The question is at which biaxial strain in the (0001) plane the volume per atom of Pt2TeSe3 (P-3m1) reaches 20.621 Å³, within 0.020 Å³. It is answered by PBE+D3(BJ) calculations in VASP 6.6.1. Only the settings -1, 0, +1 and +2 % can be used for the runs.

The first run is made at 0 %, and 20.756 Å³ is obtained.

It is known that stretching a crystal usually gives it more volume. With the current value too high, the search was therefore moved to −1 %, which gave 20.633 Å³. This result is accepted, as it falls within the tolerance of the target. The search required two runs.